Among 9 crystals of four elements, we want one whose effective electron mass comes to 0.25 mₑ, within 0.02 mₑ. Calculations run one candidate at a time with PBE in FLEUR. All calculations start from structures relaxed with PBEsol. Earlier calculations give the minimum direct gap of each candidate, listed below.

```
candidate,minimum direct gap (eV)
Li2TaNbO6 (Fm-3m),2.1
YAlGa2N4 (Pm),1.9
ZnCd2Te2Se (P3m1),0.4
YAlAsP (R3m),1.7
CsKICl (P4/mmm),4.0
K2NbBiO6 (Fm-3m),0.5
Y2ScInN4 (Cm),1.4
Sr3ZrTi2O9 (P-3m1),2.5
ScGaInN3 (P3m1),1.8
```

Past results for crystals of four elements point the way: a larger minimum direct gap has mostly come with a larger effective electron mass, and the choice follows from that. Our first calculation is for Sr3ZrTi2O9 and gives 0.60 mₑ. The value lies above the target, and ZnCd2Te2Se, whose minimum direct gap of 0.4 eV is smaller, is tried next. The result is 0.06 mₑ. Following a straight line through the two latest results, we aim for a minimum direct gap of about 1.1 eV. That points to Y2ScInN4 (1.4 eV), which gives 0.37 mₑ. Being too high, this points towards a smaller minimum direct gap. The candidate K2NbBiO6, with a minimum direct gap of 0.5 eV, gives 0.25 mₑ. That matches the target of 0.25 mₑ, and the search ends after four runs.